My aim was a crystal with an in-plane Young's modulus of 148.1 N/m, within 4.0 N/m, chosen from 12 sheets that contain germanium. I calculated each candidate's in-plane Young's modulus in turn with PET-MAD-S 1.6 in UPET. Before choosing, it helps to look at the mean nearest-neighbour distance of the candidates, which earlier calculations have already supplied. The table below gathers them.

| candidate | mean nearest-neighbour distance (Å) |
|---|---|
| Si3GeC4 | 1.7940 |
| GeBi2Te4 | 3.0208 |
| GeSnI2F2 | 2.6884 |
| GeSb2Te4 | 2.9892 |
| GeC | 1.8600 |
| Sc2GeTe4 | 2.8533 |
| GeSnO4 | 1.9504 |
| GeSnSe4 | 2.6113 |
| GeSiC2 | 1.8018 |
| GeSnTe4 | 2.8652 |
| GeSnS4 | 2.4582 |
| SiGe3C4 | 1.8201 |

For sheets that contain germanium, earlier results show a clear tendency: a larger mean nearest-neighbour distance mostly comes with a lower in-plane Young's modulus. I let this guide the choice.

First up is GeSiC2, with an in-plane Young's modulus of 154.5 N/m. The value is too high, so the next candidate has a larger mean nearest-neighbour distance: GeC, at 1.8600 Å, giving 144.0 N/m. That is too low, so next comes a crystal with a smaller mean nearest-neighbour distance: SiGe3C4, with 1.8201 Å. It gives 149.5 N/m. This is the crystal I was looking for, and the search ends after three runs.